For HfTi2Pb3O9 (Cmmm), the pressure is to be found at which the density equals 9.278 g/cm³ within 0.020 g/cm³. Runs are made with LDA in VASP. The available settings are restricted to 0, 2, 4 and 8 GPa.

The initial run is carried out at 2 GPa and gives 9.379 g/cm³. A value that is too high has been obtained up to this point. Given that pressure raises the density, the next run is made at 0 GPa. The result is 9.284 g/cm³. The result agrees with the target, 9.278 g/cm³, to within the tolerance. The search is therefore stopped.